Search for a specified band gap among crystals that contain titanium

This memo describes a search among 13 crystals that contain titanium for one with a band gap of 2.34 eV, within 0.10 eV. Candidates are calculated one by one with rSCAN in VASP. The table below lists the formation energy of each candidate, as known from earlier calculations.

```
candidate       structure  formation energy (eV/atom)
ZrTiPb2O6          P4/mmm                      -2.644
HfTiPb2O6            P4mm                      -2.750
Ti4PdPt3Si4         P-43m                      -0.948
Hf2Ti3N5           I4/mmm                      -1.974
BaTi2PbO6          P4/mmm                      -3.013
Ba2TiSnO6           Fm-3m                      -2.994
TiRuSb       half-Heusler                      -0.531
TiC             rock salt                      -1.034
CaTi2PbO6          P4/mmm                      -3.004
BaTiO3               Amm2                      -3.422
SrTi2PbO6          P4/mmm                      -3.038
TiTa2N3            I4/mmm                      -1.367
TiSiC2                R3m                      -0.221
```

Among crystals that contain titanium, a higher formation energy has in earlier results mostly gone with a smaller band gap. The choice of candidates is guided accordingly.

The initial candidate is Ti4PdPt3Si4, which gives 1.02 eV.

The result lies below the target, so ZrTiPb2O6 is taken next because of its lower formation energy of -2.644 eV/atom. It gives 1.97 eV.

A linear estimate from the last two results places the target near a formation energy of -3.305 eV/atom. The closest remaining candidate is BaTiO3, at -3.422 eV/atom. Its result is 2.55 eV.

Using a linear estimate from the last two results, the target corresponds to a formation energy of about -3.140 eV/atom. SrTi2PbO6 is closest with -3.038 eV/atom, and its calculation yields 2.27 eV.

This crystal matches the target of 2.34 eV within the tolerance. The search ends after four runs.